Selecting among crystals that contain gallium by elastic constant C11

The question is which of 8 crystals that contain gallium has an elastic constant C11 of 182 GPa, within 10 GPa. The elastic constant C11 is calculated for one candidate at a time, with BEEF-vdW in VASP.

For each candidate, earlier calculations provide the volume per atom. The table collects these values.

| candidate | structure | volume per atom (Å³) |
|---|---|---|
| GaFeCo2 | Heusler | 11.779 |
| LuGaO3 | cubic perovskite | 11.258 |
| LiGaS2 | I-42d | 20.407 |
| GaBAsP | R3m | 17.506 |
| AlGaIr2 | P4/mmm | 14.080 |
| AlGaIn2Sb4 | P-4m2 | 33.901 |
| Y3GaO | Pm-3m | 20.973 |
| YGaO3 | cubic perovskite | 11.354 |

We use a rule from earlier results for crystals that contain gallium. In these crystals, the elastic constant C11 mostly falls as the volume per atom rises. So a larger volume per atom points to a lower elastic constant C11. First, AlGaIr2 is calculated. Its elastic constant C11 is 272 GPa. Since the result is too high, the next candidate has a larger volume per atom. It is LiGaS2, whose volume per atom is 20.407 Å³. The calculation gives 65 GPa. A linear estimate from the last two results points to a volume per atom of about 16.831 Å³. The closest remaining candidate is GaBAsP, with 17.506 Å³. Its result is 184 GPa. The value meets the target of 182 GPa. The search ends with this crystal.